**Search over biaxial strain in the (0001) plane for a target strain normal to the plane in Ge2BiSb3Te8 (R3m)**

The target is a strain normal to the plane of -1.540 % for Ge2BiSb3Te8 (R3m), within 0.200 %. To find the biaxial strain in the (0001) plane that gives it, runs with rev-vdW-DF2 in VASP were made. Only the following settings are available for the runs: -1.5, -0.75, +0.75 and +1.5 %.

The search begins at +0.75 %, which gives -0.838 %. Because a crystal that is stretched in a plane usually gets thinner across it, a value that is too high calls for a move toward +1.5 %. The run there gives -1.631 %. That is close enough to -1.540 %, so the search stops after two runs.